Among 8 crystals of space group P-42m that contain sulfur, we look for one whose Debye temperature lies within 4 K of 269 K. The calculations use VASP 6.6.1 at the PBEsol level, one candidate at a time.

The candidates and their volume per atom, as found in earlier calculations, are as follows.

```
candidate  volume per atom (Å³)
ZnIn2S4                   23.38
Cd4Te2SeS                 30.18
Zn4TeSeS2                 22.07
Li2NbAgS4                 26.60
LiNbAg2S4                 26.22
Zn4Te2SeS                 24.23
Cd4TeSe2S                 28.74
Zn4TeSe2S                 22.89
```

For crystals of space group P-42m that contain sulfur, earlier calculations indicate that a lower Debye temperature mostly accompanies a larger volume per atom. The candidates are ranked accordingly. The search starts with Cd4TeSe2S. Its Debye temperature comes out at 182 K. Since the value is too low, ZnIn2S4 is tried next because of its smaller volume per atom of 23.38 Å³. Its result is 266 K. That matches the target within the tolerance, and the search stops.